### Strain along [0001] under uniaxial stress required for a target mean nearest-neighbour distance in NbN (WC type)

At which strain along [0001] under uniaxial stress does the mean nearest-neighbour distance of NbN (WC type) come to 2.243 Å, to within 0.001 Å? Calculations with PBE in CP2K are used to find out. Only the settings -1, -0.5, 0, +0.5 and +1 % can be run.

The search starts at 0 %, with a result of 2.236 Å.

Given that the present value is too low and that stretching a crystal usually moves its atoms apart, the appropriate next setting is +1 %. It gives 2.243 Å.

The deviation from the target is within the tolerance, which ends the search.